We seek, among 12 films with (010) faces, a crystal with an ionisation energy of 3.4 eV to within 0.1 eV. Each candidate is calculated in turn with PBEsol, using Quantum ESPRESSO 7.5. The mean nearest-neighbour distance of each candidate is already known from earlier calculations and is listed in the following table.

| candidate | crystal structure | film | mean nearest-neighbour distance (Å) |
|---|---|---|---|
| Li2AlGaO4(010) | C2/m | 5.7 Å | 1.87 |
| HfSiO4(010) | Cmmm | 9.8 Å | 1.85 |
| AlInO3(010) | Cc | 6.1 Å | 1.79 |
| MgZn2Te2Se(010) | Imm2 | 6.4 Å | 2.55 |
| Sc3AlN4(010) | P2_1/m | 7.7 Å | 2.04 |
| HfO2(010) | Pca2_1 | 10.0 Å | 2.05 |
| CaMgSi(010) | – | 9 Å, Mg at the surface | 2.76 |
| SrCa3O4(010) | C2/m | 3.4 Å | 2.16 |
| Ta3N5(010) | Cmcm | 10.2 Å | 1.95 |
| GaAlN2(010) | Pmc2_1 | 5.4 Å | 1.83 |
| Al2GaP3(010) | Imm2 | 11.6 Å | 2.34 |
| ZnCd2SeS2(010) | Imm2 | 12.2 Å | 2.39 |

Earlier results for films with (010) faces show that those with a larger mean nearest-neighbour distance mostly have a lower ionisation energy. This guides the choice among the candidates. The first candidate is MgZn2Te2Se(010), whose ionisation energy comes out as 5.2 eV. As the last result is too high, we move to CaMgSi(010), whose mean nearest-neighbour distance is larger at 2.76 Å, and obtain 3.4 eV. The calculation for CaMgSi(010) gives 3.4 eV, which meets the target, so CaMgSi(010) is the crystal sought.